For In4SbAs3 (Cm), the task is to locate the biaxial strain in the (001) plane that gives a density of 5.557 g/cm³, with a tolerance of 0.009 g/cm³. The runs are done with PBEsol in VASP. We cannot choose the setting freely, because runs are possible only at -1, 0, +1 and +2 %.

The first run, at 0 %, gives 5.615 g/cm³.
Our current result is too high. We know from physics that stretching a crystal usually lowers its density. This points to +2 % as the next setting, and the calculation gives 5.500 g/cm³.
A straight line through the last two runs reaches the target at about +1.0 %. The nearest setting available is +1 %, which gives 5.558 g/cm³.
This is within the tolerance of the target, so the search ends here.